The aim of this numerical experiment is to find the pressure at which the mean nearest-neighbour distance of PbF2 (fluorite) reaches 2.50 Å, within 0.01 Å, using PET-OMAD-S calculations in UPET. Within the present set of calculations, the setting can take only the values 0, 5, 10, 15 and 20 GPa, and values in between are not accessible.

Starting at 0 GPa, we obtain 2.55 Å.

As the current result is too high and pressure usually brings the atoms closer together, the search continues on the side this indicates, with 5 GPa. That run gives 2.50 Å.

After two runs, the setting 5 GPa gives 2.50 Å and so meets the target of 2.50 Å.